**Search for a target density of states near the Fermi level among crystals of two elements**

Among 11 crystals of two elements, one with a density of states near the Fermi level of 0.451 states/eV per atom, to within 0.020 states/eV per atom, is sought. Each candidate is calculated in turn with PBE+D3 in Quantum ESPRESSO.

Earlier calculations give the volume per atom for every candidate, as listed below.

```
candidate	structure	volume per atom (Å³)
CdO	rock salt	13.3
LiAl3	Cu3Au type	15.8
BiI2	I4/mmm	35.3
Zn3P2	Pn-3m	17.8
AgBi2	P6/mmm	27.9
ZnAl	WC type	15.3
InBi	rock salt	30.9
LuSi2	P6/mmm	17.7
LiAl	WC type	15.3
Cu3Au	Cu3Au type	12.8
Au3As	Cu3Au type	17.6
```

Earlier data on crystals of two elements show that the density of states near the Fermi level is mostly higher where the volume per atom is larger. This holds for crystals of two elements and directs the search.

LiAl3 comes first and gives a density of states near the Fermi level of 0.309 states/eV per atom. Since the value is below the target, Zn3P2 is chosen for its larger volume per atom of 17.8 Å³. Its result is 0.115 states/eV per atom. Zn3P2 goes against the rule of thumb and moves away from the target. Other factors than the volume per atom play a part, and the search goes on. With the value too low, the next candidate is InBi, with a larger volume per atom (30.9 Å³). It yields 0.665 states/eV per atom. By a straight line through the two latest results, the target lies near a volume per atom of 25.8 Å³. The nearest remaining candidate is AgBi2, with 27.9 Å³, which gives 0.442 states/eV per atom. This crystal satisfies the target, and no further candidates are needed.